Among 15 crystals that contain barium, we look for one with a shear modulus within 4.0 GPa of 98.2 GPa. Calculations with LDA in the unnamed plane-wave code are run for one candidate at a time.

We begin from earlier calculations, which give the following formation energy for the candidates.

| candidate | structure | formation energy (eV/atom) |
|---|---|---|
| BaSeS | Cc | −1.50 |
| BaSrTiSnO6 | Pmm2 | −3.04 |
| Ba4ICl7 | Pm | −2.74 |
| Ba4SeS7 | P1 | −1.58 |
| Ba4I5Cl3 | Pm | −2.43 |
| BaBiAsO6 | P312 | −1.84 |
| BaLaZr2O6 | Fm-3m | −3.53 |
| BaGe | Cmcm | −0.68 |
| BaCaTiRuO6 | Pmmm | −2.82 |
| Ba4Se3S5 | P1 | −1.53 |
| Ba4I7Cl | Pm | −2.28 |
| BaLaFe2O6 | Fm-3m | −2.54 |
| Ba2I2O | Ibam | −2.57 |
| BaSrNb2O6 | Fm-3m | −3.23 |
| BaSrHf2O6 | Fm-3m | −3.68 |

For crystals that contain barium, earlier results show that formation energy and shear modulus mostly move in opposite directions: a higher formation energy usually means a lower shear modulus. The choice follows from this.

The search starts with Ba4Se3S5, which gives 12.9 GPa.

This is too low, so the next candidate should have a lower formation energy: BaSrNb2O6, with −3.23 eV/atom. It gives 96.3 GPa.

Since this result lies within the tolerance, this crystal is the one sought.